At which pressure does the lattice parameter a of SnBi2P2I2 (R3m) reach 3.85 Å, within 0.01 Å? We answer this with PBE+D3(BJ) calculations in Quantum ESPRESSO 7.5. We can only run the calculation at 0, 1.5, 3 and 6 GPa. No other settings are available.

Our first calculation is at 0 GPa. It yields 3.95 Å.
So far the result is too high. Because pressure usually shortens the lattice parameters, the next setting is 3 GPa. It gives 3.86 Å.
The value matches 3.85 Å within the tolerance, and no further run is needed.